# Finding the biaxial strain in the (001) plane that gives Ta2Se8I (I422) a chosen volume per atom

We want to find the biaxial strain in the (001) plane at which Ta2Se8I (I422) has a volume per atom of 28.067 Å³, give or take 0.090 Å³. To do so, we run calculations with PBE in VASP. The calculations can only be carried out at a fixed set of settings, namely -1.6, -0.8, 0, +0.8 and +1.6 %.

We begin at 0 %, which gives 28.317 Å³.

It is known that stretching a crystal usually gives it more volume. Because the result obtained so far is too high, the next run uses −0.8 %, and it yields 27.889 Å³. No available setting hits the target. The neighbouring settings −0.8 % and 0 % bracket 28.067 Å³, yet both results miss it by more than the tolerance allows. The nearest is −0.8 %, which gives 27.889 Å³, and a linear estimate between them places the target at roughly −0.47 %.